## Tuning the band gap of PbSe (rock salt) by biaxial strain in the (001) plane

The band gap of PbSe (rock salt) should come to 0.65 eV, within 0.01 eV. The biaxial strain in the (001) plane that achieves this is sought with r2SCAN in GPAW. The available settings are 0, +0.75, +1.5 and +2.25 %, and nothing in between can be run.

At +2.25 %, the first result is 0.71 eV.

Already at an end of the range, the first run gave a value that is too high. That leaves settings on one side only. Next is +1.5 %, which gives 0.68 eV.

By a linear estimate, the target lies near +0.75 %. The next run uses the nearest setting, +0.75 %, and returns 0.65 eV.

Here the search ends, since the result is within the tolerance.